The aim is to find the biaxial strain in the (001) plane that brings the c-axis lattice thermal conductivity at 300 K of Al2GaN3 (I-4m2) to 83.94 W/(m K), within 0.80 W/(m K). Each run is a PET-OMat-S+D3(BJ) calculation in UPET. For reference, the available settings are -3, -2, -1 and 0 %, and no others.

At 0 %, the first calculation yields 76.78 W/(m K).

Since the first run already used the outermost setting and fell short, only one side of the range is left to try. With -2 %, the value comes out at 89.11 W/(m K).

A straight line through the last two runs reaches the target at about -1.2 %. The nearest available setting is -1 %, which gives 83.68 W/(m K).

The value is now close enough to 83.94 W/(m K), and the search ends after three runs.